Searching among crystals of three elements for a target maximum zone-centre phonon frequency without LO shift

Goal: find which of 16 crystals of three elements has a maximum zone-centre phonon frequency without LO shift of 1898.80 cm⁻¹, within 30.00 cm⁻¹. We calculate the maximum zone-centre phonon frequency without LO shift one candidate at a time with PET-OMAD-S in UPET 0.3.1.

Here is the mean atomic mass for every candidate, known before the search:

| candidate | structure | mean atomic mass (u) |
|---|---|---|
| La2Pd3Pt3 | P-4m2 | 148 |
| Al3Sb2As | I-4m2 | 67 |
| ReW3O12 | Cm | 58 |
| Ge3Pb5C2 | I-4m2 | 128 |
| Ta2NbC3 | I4/mmm | 82 |
| Ta2AgRu | I4/mmm | 143 |
| ZrSiS | P4/nmm | 50 |
| BaNiSe3 | P6_3/mmc | 87 |
| SiSnC | Cm | 53 |
| ZrInCu2 | Heusler | 83 |
| AuBiS2 | P-6m2 | 118 |
| NaInSe2 | R-3m | 74 |
| Al2PN | Pmn2_1 | 25 |
| AlCN2 | P6_3/mmc | 17 |
| Ca2MgTe3 | P-3m1 | 81 |
| Sc3PbB | Pm-3m | 71 |

Earlier work on crystals of three elements suggests a rule of thumb: where the mean atomic mass is higher, the maximum zone-centre phonon frequency without LO shift is mostly lower. We follow it here.

1. Run 1 is AuBiS2, and the maximum zone-centre phonon frequency without LO shift comes out as 404.82 cm⁻¹.
2. Below target. Next is AlCN2, with a lower mean atomic mass (17 u). Result: 1878.14 cm⁻¹.

So this crystal is the one the search was after. Done after two runs.